At which pressure the elastic constant C12 of InSb (zinc blende) reaches 63.15 GPa, within 2.00 GPa, is determined below by a series of PBEsol calculations in VASP. The available runs are restricted to the settings 0, 2, 4, 6 and 8 GPa.

The search starts at 2 GPa, where the result is 42.88 GPa.
The result lies below the target. To establish the direction, a second calculation is carried out at 4 GPa, which yields 52.67 GPa.
The last two results, joined by a straight line, reach the target at roughly 6.1 GPa. At 6 GPa, the nearest available setting, the result is 61.77 GPa.
This lies within the tolerance, and the search is complete after three runs.